The question addressed here is the strain along [100] under uniaxial stress needed for the mean nearest-neighbour distance of Ga2In3Sb3As2 (Cm) to reach 2.6470 Å within 0.0007 Å. It is answered by SevenNet-l3i5 calculations run in SevenNet 0.13.0. Calculations are available only at -1.5, -0.75, 0, +0.75 and +1.5 %.

The search starts at -1.5 %, where the result is 2.6432 Å. So far the value is too low. It is known that stretching a crystal usually moves its atoms apart. The next run accordingly used -0.75 % and obtained 2.6466 Å. This satisfies the tolerance around the target 2.6470 Å, and the search concludes after two runs.